# A target minimum direct gap among crystals that contain vanadium

Calculations with HSEsol in VASP 6.6.1 are run on 12 crystals that contain vanadium in turn. The aim is a minimum direct gap of 3.5 eV. The tolerance is 0.1 eV. PBEsol was used for an earlier relaxation of the crystal structures.

The search uses the known mean atomic mass of each candidate, given below.

| candidate | mean atomic mass (u) |
|---|---|
| VPb2BiO6 (Amm2) | 77.0 |
| Li3VO4 (Pmn2_1) | 17.0 |
| V2CdO6 (C2/m) | 34.5 |
| TaV2BiO10 (P4) | 46.6 |
| TaVO5 (Pm) | 44.6 |
| Li2NbVO6 (R3) | 25.4 |
| VInC2 (R3m) | 47.4 |
| V2ZnCdS7 (C2) | 45.8 |
| TaNbV2O10 (P4) | 38.3 |
| V2SbAsO8 (P1) | 35.5 |
| VPb2AsO6 (Amm2) | 63.6 |
| Na3V6N11 (P4bm) | 26.4 |

The choice of candidates is guided by earlier results for crystals that contain vanadium. In these, the minimum direct gap is mostly smaller when the mean atomic mass is higher.

1. The search begins with Li2NbVO6, which gives a minimum direct gap of 4.0 eV.
2. The result lies above the target. The search moves to a higher mean atomic mass. The next candidate is V2CdO6, with 34.5 u. It yields 3.5 eV.

The sought crystal has been found. No further candidates are checked.